Task: find the biaxial strain in the (100) plane that brings the band gap of Sc2Ge2O7 (C2/m) to 5.117 eV. The result may deviate by 0.004 eV. We compute with r2SCAN in the unnamed plane-wave code. We can run the calculation at -1.5, -0.75, 0, +0.75 and +1.5 %, and at no other setting.

The search begins at 0 %. This gives 5.072 eV.

The value is too low. With one run, the direction is unclear. We add a run at −1.5 %, with result 5.117 eV. This matches the target of 5.117 eV within the tolerance. The search ends after two runs.